### Finding the strain along [010] under uniaxial stress that gives Rb2NiTe2 (Immm) its wanted volume per atom

For Rb2NiTe2 (Immm), we search for the strain along [010] under uniaxial stress that yields a volume per atom of 34.56 Å³ within 0.04 Å³, running MACE-MPA-0 calculations in MACE 0.3.16. We restrict the runs to -2, -1, 0, +1 and +2 %, and no intermediate settings are computed.

At 0 %, the first calculation yields 34.89 Å³.
The value so far is too high. Since stretching a crystal usually gives it more volume, the search moves to −1 %, which gives 34.71 Å³.
A linear estimate places the target at about −1.8 %. Taking the nearest available setting, −2 %, we obtain 34.54 Å³.
With this result inside the tolerance, the search concludes.

For reference, the table below gives the full sequence of runs described so far.

```
strain (%)  volume per atom (Å³)
0                          34.89
−1                         34.71
−2                         34.54
```